The aim is to find the thickness of a film with (10-10) faces at which CdPb2SeS2 (P-3m1) reaches a mean nearest-neighbour distance of 2.628 Å, to within 0.007 Å. We use SevenNet-0 calculations, run in SevenNet. We can only run the calculation at 3.6, 7.1, 10.7 and 14.2 Å.

We start at 14.2 Å, which gives 2.757 Å. A first run at the outermost setting gave a value that was too high. The only way to go from there is toward the other end, so we tried 7.1 Å next and got 2.681 Å.

The last step went the right way but not far enough, so we go further, to 3.6 Å. That gives 2.625 Å. We have our answer: 3.6 Å, with a result of 2.625 Å. That took three runs.

The table below lists every run from this section in the order it was carried out.

| thickness (Å) | mean nearest-neighbour distance (Å) |
|---|---|
| 14.2 | 2.757 |
| 7.1 | 2.681 |
| 3.6 | 2.625 |